The goal is a volume per atom of 10.71 Å³ for Li4TaV2BiO12 (R3), within 0.02 Å³, by adjusting the biaxial strain in the (0001) plane. The runs below were done with MACE-MPA-0 in MACE. The set of settings is fixed at 0, +0.8, +1.6 and +2.4 %, and runs outside that set are not possible.

I started at 0 %, which gives 10.59 Å³.

So far the result is too low, and because stretching a crystal usually gives it more volume, the search moves to +0.8 %. That run gives 10.71 Å³.

This result is close enough to 10.71 Å³, and the search ends after two runs.